Which biaxial strain in the (001) plane gives NbMo3SeS7 (Pm) a density of 5.18 g/cm³, within 0.02 g/cm³, is the question here, and calculations with rev-vdW-DF2 in CP2K 2026.2 settle it. Runs are available at -3, -1.5, 0, +1.5 and +3 % and at no other settings.

The first run, at +3 %, gives 4.81 g/cm³. The value so far is too low. Since stretching a crystal usually lowers its density, the search moves to 0 %, which gives 5.05 g/cm³. The linear estimate from the last two runs points to about -1.6 %. We run the nearest available setting, -1.5 %, and obtain 5.17 g/cm³. With this result inside the tolerance, the search concludes.

For reference, the table below gives the full sequence of runs described so far.

```json
[
  {"strain (%)": 3, "density (g/cm³)": 4.81},
  {"strain (%)": 0, "density (g/cm³)": 5.05},
  {"strain (%)": -1.5, "density (g/cm³)": 5.17}
]
```